## Screening films that contain arsenic for a chosen electron affinity

We search 16 films that contain arsenic for one with an electron affinity of 4.718 eV, within 0.060 eV. Each candidate is calculated separately with PBE in GPAW 26.7.0.

The table lists the band gap of each candidate from earlier calculations.

```
candidate,crystal structure,film,band gap (eV)
Al5Ga5Sb4As6(11-20),–,"10 Å, Sb at the surface",0.44
Al2AsP(11-20),R3m,11.9 Å,1.12
BeGeAsP(11-20),R3m,3.8 Å,1.19
Al2GaAs2P(010),Cm,10.0 Å,0.92
Li3As(11-20),P6/mmm,9.0 Å,1.15
GaAlAs2(11-20),P3m1,10.1 Å,1.36
AlGa2As2P(100),Imm2,6.0 Å,0.41
LiMgAs(110),half-Heusler,6.6 Å,1.25
Al2GaAs3(100),I-4m2,4.1 Å,1.79
BeGeAs2(11-20),R3m,9.7 Å,0.22
AlB2AsP2(11-20),P3m1,7.0 Å,0.63
ScAsO4(110),I4_1/amd,7.2 Å,3.14
Al3GaAs3P(010),Cm,4.0 Å,1.97
Al2Ga3AsP4(100),Imm2,3.9 Å,2.08
Ga6AsP5(100),C2,11.8 Å,1.15
Al2BiAs(11-20),R3m,4.3 Å,1.56
```

Earlier results for films that contain arsenic show that a larger band gap mostly goes with a smaller electron affinity. This guides the choice. For BeGeAsP(11-20), the first candidate, the electron affinity is 4.381 eV. This is too low, so we pick a crystal with a smaller band gap: AlB2AsP2(11-20), at 0.63 eV. It gives 4.625 eV. Fitting a straight line to the last two results points to about 0.42 eV in band gap. Among those left, AlGa2As2P(100) is nearest with 0.41 eV. Its result is 4.758 eV. The result meets the target of 4.718 eV, so this is our crystal.